We search among 10 crystals of space group I-4m2 for one with an elastic constant C11 of 111.20 GPa within 9.00 GPa, computing one candidate at a time with MACE-MPA-0 in MACE. The following table gives the formation energy of the candidates, as obtained in earlier calculations.

```
candidate,formation energy (eV/atom)
Ag3Pd3Sb2,-0.204
CaLiNiP2,-0.847
Al3Ga4As6P,-0.426
HfNbSi2O8,-3.028
Zr2TiSiO8,-3.273
LaGdSi4,-0.628
NbAl2Ir,-0.488
CaZn2O3,-1.978
MgScSe2I,-1.266
Al5SbAs2P2,-0.446
```

Among crystals of space group I-4m2, a higher formation energy has mostly gone together with a lower elastic constant C11 in earlier results, and the search makes use of this. We start with Zr2TiSiO8. The calculation gives 332.65 GPa. Too high. Next comes LaGdSi4, with a higher formation energy of -0.628 eV/atom. We obtain 112.45 GPa. That is within the tolerance, so the search has found its crystal.